Selecting among crystals of space group C2/m by mean nearest-neighbour distance

A mean nearest-neighbour distance of 2.099 Å, to within 0.040 Å, is sought among 10 crystals of space group C2/m. Each candidate in turn is calculated with r2SCAN in VASP.

The table below gives the known mean atomic mass of each candidate.

| candidate | mean atomic mass (u) |
|---|---|
| NaCo2AgO4 | 39.1 |
| Si3SnO8 | 27.6 |
| Na6ZnGe2 | 38.7 |
| MgZnSiO4 | 26.0 |
| V3MoO8 | 31.4 |
| TaNb3C4 | 63.5 |
| TiSn3Te2Se2S4 | 78.8 |
| Cs2GeSe3 | 95.9 |
| Si2GePbO8 | 38.7 |
| Ge4Te2SeS | 82.1 |

In earlier results for crystals of space group C2/m, a larger mean nearest-neighbour distance was mostly found where the mean atomic mass was higher. This relation, limited to crystals of space group C2/m, is used to select candidates.

1. Beginning with V3MoO8, the result is 1.936 Å.
2. Too low, so the search moves to a higher mean atomic mass. NaCo2AgO4, at 39.1 u, yields 2.048 Å.
3. This is too low, so the next candidate has a higher mean atomic mass: TaNb3C4, with 63.5 u. It gives 2.231 Å.

The search was closed after three runs without a match. On the results so far and the rule guiding the search, the crystal sought should have a mean atomic mass between 39.1 u and 63.5 u, yet none of the untried candidates falls within that interval. The closest value found was that of NaCo2AgO4, at 2.048 Å.